Which of the crystals of space group R3m has the wanted minimum direct gap

The target is a minimum direct gap of 1.43 eV, within 0.09 eV. There are 14 crystals of space group R3m to choose from. Each is calculated in turn with revTPSS in VASP 6.6.1. Before these calculations, the structures had been relaxed with PBEsol. All candidates have a known mean atomic mass. The table gives these values.

```
candidate,mean atomic mass (u)
GaAlP2,39.7
InAlSb2,96.3
Cd3PbTe4,131.9
Ca2ZrTiO6,31.5
MgZn3S4,43.6
Hf2Si3C5,50.1
SnPb4Te4Se,153.7
Si7SnC8,25.7
MgZn3O4,35.6
LaInTeSe,115.1
SrSnPCl,68.2
MgZn3Se4,67.0
CsLiTaNbO6,51.0
Zn2Cd3Se2S3,72.2
```

Among crystals of space group R3m, a higher mean atomic mass mostly goes with a smaller minimum direct gap. This follows from earlier results and guides the search.

MgZn3Se4 is the first candidate. It gives 1.70 eV. The value exceeds the target. Zn2Cd3Se2S3, whose mean atomic mass is higher at 72.2 u, is calculated next. It gives 1.32 eV. The value falls short of the target. SrSnPCl, whose mean atomic mass is lower at 68.2 u, is calculated next. It gives 1.37 eV. The value fits the target within the tolerance. The search ends after three runs.